Tuning the volume per atom of Y4MgZnS8 (F-43m) by varying the strain along [111] under uniaxial stress

At what strain along [111] under uniaxial stress does the volume per atom of Y4MgZnS8 (F-43m) reach 23.41 Å³, to within 0.01 Å³? We answer this with calculations using PBEsol in Quantum ESPRESSO 7.5. Calculations are possible at -0.75, 0, +0.75 and +1.5 %, but not at any setting in between.

The first run, at +1.5 %, gives 23.61 Å³. The value so far is too high. Since stretching a crystal usually gives it more volume, the next setting should be 0 %, which gives 23.47 Å³. From a straight line through the two most recent points, the target lies near -0.64 %. At -0.75 %, the nearest available setting, the result is 23.41 Å³. This result is close enough to the target, so no further runs are needed.